Tuning the volume per atom of Si5SnC6 (Cm) by biaxial strain in the (001) plane

The search concerns Si5SnC6 (Cm) and asks which biaxial strain in the (001) plane brings its volume per atom to 11.368 Å³, within 0.030 Å³. The answer is obtained from PBE calculations in GPAW 26.7.0. Calculations are available only at -3, -2, -1 and 0 %.

Starting at −2 %, the calculation gives 10.991 Å³. The value obtained so far is too low. Since stretching a crystal usually gives it more volume, the next setting is −1 %, which gives 11.186 Å³.

On a linear estimate from the last two points, the target would be met at about −0.1 %. A run at 0 %, the nearest setting available, gives 11.383 Å³. This lies within the tolerance, and no further runs are required.